Target: a Fermi velocity of 3.76 ×10⁵ m/s for ZrWSiN (R3m), within 0.02 ×10⁵ m/s. Setting varied: pressure. Method: r2SCAN+SOC in the unnamed plane-wave code. Keep in mind that the geometries come from an earlier relaxation with LDA. For this question, the choice is limited to 0, 5, 10, 15 and 20 GPa, since those are the only settings at which runs are possible.

The first run, at 0 GPa, gives 3.64 ×10⁵ m/s. Starting from an extreme setting, the first result was too low. Settings on that side are exhausted by definition, so we move inward to 10 GPa. The result there is 3.86 ×10⁵ m/s.

Fitting a straight line to the last two runs gives about 5.5 GPa. The nearest available setting, 5 GPa, yields 3.75 ×10⁵ m/s. That meets the target within the tolerance, which ends the search after three runs.

All of the runs discussed so far are summarised below, in the order in which they were performed.

```
pressure (GPa)  mean Fermi velocity (×10⁵ m/s)
0                                         3.64
10                                        3.86
5                                         3.75
```